We look for the biaxial strain in the (0001) plane at which BiI3 (P-3) has a volume per atom of 46.987 Å³, within 0.100 Å³, using PBE+D3(BJ) calculations in VASP. Calculations are available only at the following settings: 0, +1.2, +2.4 and +3.6 %.

Starting at 0 %, the run gives 45.250 Å³. So far the result is too low. It is known that stretching a crystal usually gives it more volume. The search therefore continues with +1.2 % and obtains 46.132 Å³. The linear estimate from the last two runs is about +2.4 %. We take +2.4 %, the nearest setting available, and obtain 47.023 Å³. That falls within the tolerance, which ends the search. It took three runs in total.